# Mean nearest-neighbour distance as the selection criterion among crystals that contain vanadium

The target was a mean nearest-neighbour distance of 1.8467 Å, within 0.0300 Å, among 13 crystals that contain vanadium. Calculations used SevenNet-l3i5 in SevenNet, one candidate at a time.

The mean atomic mass of each candidate was already known and is listed below.

| candidate | mean atomic mass (u) |
|---|---|
| Hf2V2SiGe (P4mm) | 93 |
| HfV3N4 (Pm-3m) | 48 |
| HfV2O6 (C222) | 42 |
| ZrVMo2 (P2/m) | 84 |
| Li2VSe2 (P-4m2) | 45 |
| YVO4 (I4_1/a) | 34 |
| HfVO4 (P-42_1m) | 49 |
| V2CdGeO6 (R3) | 38 |
| TiTaV2C4 (P2/c) | 47 |
| V4Co4Si3Ge (P-43m) | 50 |
| NbVAs2Cl2 (P2/m) | 61 |
| ScVMo2 (P2/m) | 72 |
| Ti2TaVSi8 (C222) | 46 |

Earlier results for crystals that contain vanadium showed that those with a higher mean atomic mass mostly had a larger mean nearest-neighbour distance. This trend guided the choice of candidates.

For ZrVMo2, the first candidate, the result was 2.6544 Å. Too high. A lower mean atomic mass was sought, and V2CdGeO6, at 38 u, gave 1.9212 Å. The result lay above the target. The next candidate, YVO4, had a lower mean atomic mass (34 u) and gave 1.8595 Å. The match was found here, after three runs.